Using r2SCAN in VASP, we calculate the maximum gap near the Fermi level of 12 point defects in crystals that contain germanium one at a time until one comes to 0.67 eV, within 0.06 eV.

Before starting, we gather the distances to the site's neighbours of the candidates from earlier calculations, as shown in the table below.

```
candidate	crystal structure	defect	mean distance to neighbours (Å)
Si5GeN8	Cc	Ce-doped, cell of 28 atoms	2.17
GeC	zinc blende	As-doped, cell of 32 atoms	2.31
Si4Ge	Cm	16.7% Ga	2.39
GeSb2Te4	–	12.5% Pb, sheet	3.18
SiGe3	P3m1	Sn-doped, cell of 36 atoms	2.58
Si2GeSn	R3m	As-doped, cell of 28 atoms	2.44
Zr3GeO8	I-42m	P-doped, cell of 24 atoms	2.52
SiGe	Pmma	In-doped, cell of 32 atoms	2.55
In2SiGeO7	Cm	N-doped, cell of 33 atoms	1.82
Si2Ge3SnN8	Pm	6.25% C	1.94
GeN2	Pa-3	As-doped, cell of 24 atoms	2.09
Si9Ge	I-4	P-doped, cell of 30 atoms	2.34
```

For point defects in crystals that contain germanium, earlier results suggest that the maximum gap near the Fermi level is mostly smaller where the distance to the site's neighbours is larger. We let this guide the search. Sn-doped SiGe3 goes first, with a maximum gap near the Fermi level of 0.25 eV. The result is below the target, so we pick a crystal with a smaller distance to the site's neighbours. As-doped GeC, at 2.31 Å, gives 1.20 eV. Drawing a straight line through the last two points, we expect the target at a distance to the site's neighbours of roughly 2.46 Å. As-doped Si2GeSn, with 2.44 Å, is nearest among those left. Its result is 0.47 eV. The straight line through the last two results meets the target at a distance to the site's neighbours of about 2.40 Å, so Si4Ge with 16.7% Ga, with 2.39 Å, comes next. It gives 0.73 eV. Its value matches the target of 0.67 eV within the tolerance, so this is the crystal the search was meant to find.